VO2 (C2/m): determination of the biaxial strain in the (100) plane that yields a target volume per atom

The biaxial strain in the (100) plane at which the volume per atom of VO2 (C2/m) equals 11.32 Å³ within 0.01 Å³ is sought. Calculations are carried out with PBE in the unnamed code. Calculations can be performed only at -1, 0, +1 and +2 %.

Starting at 0 %, the first result is 11.42 Å³. So far the result is too high. It is known that stretching a crystal usually gives it more volume. The search is therefore moved to −1 %, and 11.32 Å³ is obtained. This result is accepted as within the tolerance, and the search is concluded.